**Adjusting biaxial strain in the (0001) plane to obtain a given band gap for Zn4S3O (P3m1)**

This section determines the biaxial strain in the (0001) plane at which Zn4S3O (P3m1) attains a band gap of 1.05 eV, within 0.02 eV, using PBE+D3(BJ) calculations carried out in SIESTA. Calculations are available at -2, -1, 0, +1 and +2 % and at no other settings.

Starting at −2 % gives a value of 0.73 eV.

The first run was placed at one end of the range of settings, and its result came out too low. Only settings on one side are left to try, so the search moves to −1 %, which gives 0.84 eV.

According to a straight line through the two most recent results, the target lies at about +0.9 %. Since the nearest setting available is +1 %, the next run is made there and gives 1.05 eV.

Since this falls within the tolerance, the search is complete.